## Finding a crystal with a wanted defect formation energy among carbon vacancies

The question is which of 9 carbon vacancies has a defect formation energy of 2.491 eV, within 0.080 eV. We calculate the defect formation energy with PET-OMAD-S in UPET, one candidate at a time.

Earlier calculations already give the maximum shift of a host atom for every candidate. These values are collected here.

```
candidate,crystal structure,defect,max. shift of a host atom (Å)
HfTiCN,R3m,"C vacancy, cell of 27 atoms",0.13
Ti2C,Fd-3m,"C vacancy, cell of 23 atoms",0.05
Nb4BP2C,P-3m1,"C vacancy, cell of 31 atoms",0.06
TaNbC,P3m1,"C vacancy, cell of 26 atoms",0.07
ZrHf3C4,Pmmm,"C vacancy (site 1 of 3), cell of 31 atoms",0.10
HfTi2CN2,P3m1,"C vacancy, cell of 23 atoms",0.09
Ti2Ta2NbC5,C2/m,"C vacancy (next to 1 Nb, 2 Ta and 3 Ti), cell of 29 atoms",0.11
NbVC2,R-3m,"C vacancy, cell of 27 atoms",0.16
Zr2HfCN2,Immm,"C vacancy, cell of 29 atoms",0.08
```

Earlier results for carbon vacancies show that those with a larger maximum shift of a host atom mostly have a lower defect formation energy. We use this to guide the choice of candidates. The first candidate is the C vacancy in Ti2C, and its defect formation energy comes out as 3.051 eV. Too high. We therefore moved to a larger maximum shift of a host atom and took the C vacancy in TaNbC, with 0.07 Å. It yields 2.538 eV. That matches the target of 2.491 eV within the tolerance, and the search ends after two runs.